The aim is to find, among 13 films that contain aluminium, one with an electron affinity of 3.913 eV (tolerance 0.080 eV). Each candidate is calculated in turn with HSE06@PBE in GPAW 26.7.0. Structures were not relaxed at this level but taken from a PBEsol relaxation. Known band gaps from earlier calculations, per candidate:

```
candidate         crystal structure                   film  band gap (eV)
YAlO3(11-20)                      –  8 Å, O at the surface          5.662
NbAlO4(001)                    C2/m                 12.3 Å          5.333
AlN(11-20)                 P6_3/mmc                  6.6 Å          3.224
Al3GaS6(010)                     Cm                  5.4 Å          2.866
AlGaPN(010)                      Cm                  3.5 Å          3.630
Y2AlGaN4(010)                    Cm                  7.0 Å          2.574
AlGa2In3P6(100)                  C2                 12.0 Å          1.888
AlIn2As3(11-20)                P3m1                  4.2 Å          2.282
LiAlO2(001)                P4_12_12                  9.4 Å          5.515
Al2GaAs2P(11-20)               P3m1                  5.9 Å          0.956
AlHO2(001)                     Pa-3                  4.8 Å          6.012
AlIn2SbP2(100)                 Imm2                  4.2 Å          2.045
AlInO3(10-10)              P6_3/mmc                  8.5 Å          3.031
```

The choice is guided by earlier results for films that contain aluminium, where a larger band gap mostly came with a smaller electron affinity.

1. The calculated electron affinity of YAlO3(11-20), the first candidate, is 2.077 eV.
2. Too low, so next a crystal with a smaller band gap: AlIn2As3(11-20) (2.282 eV), which gives 3.350 eV.
3. That is below target. Next is Al2GaAs2P(11-20), with a smaller band gap of 0.956 eV. Result: 4.806 eV.
4. Linear estimate from the last two points: band gap about 1.769 eV. Nearest candidate left: AlGa2In3P6(100) at 1.888 eV. Result: 3.897 eV.

This crystal meets the target within the tolerance. Total: four runs.